The question is which pressure brings the volume per atom of TaSbO5 (Cmmm) to 15.5 Å³ within 0.2 Å³. It is answered by runs with PBEsol in SIESTA 5.4.2. Runs are possible only at 0, 5, 10 and 20 GPa.

A first calculation at 0 GPa yields 18.8 Å³.

So far the value is too high. It is known that pressure lowers the volume per atom. This points to 5 GPa as the next setting. The result is 18.0 Å³.

By a straight line through the last two results, the target lies at about 20.6 GPa. The nearest setting available is 20 GPa. There the result is 15.6 Å³.

The result is close enough to the target. No further runs are needed.

Each run above appears in the table below. The rows follow the order of the runs.

\begin{tabular}{lr}
\hline
pressure (GPa) & volume per atom (Å³) \\
\hline
0 & 18.8 \\
5 & 18.0 \\
20 & 15.6 \\
\hline
\end{tabular}